At which biaxial strain in the (001) plane does the volume per atom of Cd3HgTe2Se2 (Pmm2) come to 30.22 Å³, within 0.03 Å³? To answer this, LDA calculations are run in VASP 6.6.1 at several settings. Runs are available only at the following settings: -3, -2, -1 and 0 %.

Starting at 0 %, the calculation returns 30.31 Å³. A result that is too high can be corrected with a known relation, namely that stretching a crystal usually gives it more volume. Following it, the search continues at -1 %, which gives 30.15 Å³. The search ends without a setting inside the tolerance. Between -1 % and 0 %, two adjacent settings, the result passes through 30.22 Å³, yet neither run is close enough. The nearer one is -1 %, giving 30.15 Å³, and a linear estimate puts the target at roughly -0.6 %.